# Screening crystals that contain carbon for a given band gap

The question is which of 13 crystals that contain carbon has a band gap within 0.10 eV of 1.54 eV. Calculations with r2SCAN+D3(BJ) in VASP are made for one candidate after another. The structures were not relaxed at the level used here. They were relaxed beforehand with PBE.

Each candidate's mean atomic mass is already available. The values are given below.

```
candidate          mean atomic mass (u)
SrLi4TeC (R3m)                    36.43
Al2CS (R3m)                       24.51
In6TeC3S2 (Cm)                    76.39
Li2CO3 (C2/c)                     12.31
SiC (rock salt)                   20.05
Si2C3 (I-4m2)                     18.44
SiC (Pmma)                        20.05
SiC (P6_3mc)                      20.05
In2TeC (R3m)                      92.31
SnC (zinc blende)                 65.36
In2CS (R3m)                       68.43
RbC8 (P6/mmm)                     20.17
SiC (wurtzite)                    20.05
```

Earlier results for crystals that contain carbon point to a relation between mean atomic mass and band gap. A higher mean atomic mass mostly comes with a smaller band gap. The search is guided by this relation.

The first candidate is SrLi4TeC. Its band gap comes out as 0.17 eV. Being below the target, this calls for a candidate with a lower mean atomic mass. Li2CO3, at 12.31 u, gives 5.55 eV. Line through the last two results: mean atomic mass ≈ 30.29 u. Nearest candidate left is Al2CS at 24.51 u. It gives 1.24 eV. A straight line through the last two points indicates a mean atomic mass of about 23.66 u, and RbC8, whose mean atomic mass of 20.17 u is the nearest among the rest, returns 0.00 eV. The result for RbC8 moved away from the target, against the rule of thumb. The mean atomic mass is therefore not all that counts. Since the result is too low, Si2C3 is chosen next for its lower mean atomic mass of 18.44 u. It yields 1.50 eV. This value is within the tolerance. The search thus ends after five runs with this crystal.